A target in-plane stress of 1.54 GPa, with a tolerance of 0.40 GPa, is set for TiMoN2O2 (C2/m). The required biaxial strain in the (010) plane is located by calculations with PBEsol in VASP. Calculations can be carried out at -1, -0.5, +0.5 and +1 % and at no other settings.

The first run, at −0.5 %, gives −1.87 GPa. Because more stretching needs more tensile stress, and the value so far is too low, the search was moved to +1 %. A value of 3.53 GPa was found. By linear estimate, the target should be reached at about +0.45 %. The next run is therefore made at +0.5 %, which gives 1.80 GPa. This is within the tolerance, and the search ends after three runs.